Searching crystals of four elements for a crystal with the formation energy I need

The aim is to find, among 10 crystals of four elements, a crystal whose formation energy is -0.97 eV/atom to within 0.07 eV/atom. Each candidate is calculated in turn with PBEsol using VASP 6.6.1. The table below gives the mean atomic mass of each candidate, which is already available.

```
candidate	structure	mean atomic mass (u)
HfTiNbN3	P3m1	60.2
Y2AlGaO6	P-6m2	37.1
ZrHfV2Re2	Pmma	124.0
K6Au2Si3Ge5	Pm	67.2
InCd2AgSe4	I-42m	95.4
InCo3NiCu3	P-6m2	67.6
Ga3In4Sb4As3	Cm	98.6
ScAl3In2N6	P3m1	36.6
Mn2FeNi12Pd	Pmmm	61.0
BeSn2Pb2Te5	P4mm	129.9
```

Since earlier results for crystals of four elements show that a higher mean atomic mass mostly comes with a higher formation energy, that relation is used to decide which candidate to try. The first candidate is InCd2AgSe4, and its formation energy comes out at -0.46 eV/atom. As the result lies above the target, the search continues with InCo3NiCu3, where the mean atomic mass is lower at 67.6 u, and obtains 0.16 eV/atom. This is a step away from the target for InCo3NiCu3, which the rule of thumb did not predict, so the mean atomic mass is not the whole story. The search continues with the remaining candidates. As the result lies above the target, the search continues with ScAl3In2N6, where the mean atomic mass is lower at 36.6 u, and obtains -0.93 eV/atom. This is the crystal we were looking for, so the search stops here.